Selecting among crystals that contain sodium by effective hole mass

The goal is an effective hole mass of 2.123 mₑ, within 0.080 mₑ, and the candidates are 13 crystals that contain sodium. Calculations with PBEsol in VASP are done for one candidate at a time.

Earlier calculations give the minimum direct gap of each candidate, as listed below.

| candidate | structure | minimum direct gap (eV) |
|---|---|---|
| Na2TeBr3Cl3 | R3m | 2.365 |
| Na2ZnPbO4 | C222_1 | 0.820 |
| Na2ScInF6 | Fm-3m | 2.408 |
| NaLi4F5 | I4/mmm | 7.838 |
| NaTi2BiO6 | R3 | 2.741 |
| NaTlSb2Te4 | C2/m | 0.687 |
| Na2BiSbO4 | C2 | 0.980 |
| NaLiGa2Se4 | C222_1 | 1.892 |
| CsNa2P | Heusler | 0.954 |
| Na3LiS4 | P-6m2 | 1.095 |
| NaLi2LaP2 | P-3m1 | 1.065 |
| K3Na3Cu6As4 | Cm | 0.741 |
| Na2GeO3 | Cmc2_1 | 3.325 |

Since earlier results for crystals that contain sodium mostly pair a larger minimum direct gap with a larger effective hole mass, the minimum direct gap of each candidate serves as a guide to its effective hole mass.

We start with NaLiGa2Se4, which gives 0.588 mₑ. Since the value is too low, the next choice is Na2GeO3, with a larger minimum direct gap of 3.325 eV. The result is 3.307 mₑ. A straight line through the last two results puts the target at a minimum direct gap of about 2.701 eV. Of the candidates left, NaTi2BiO6 comes nearest, at 2.741 eV, and it gives 2.142 mₑ. With this result, the search for a crystal near 2.123 mₑ is complete.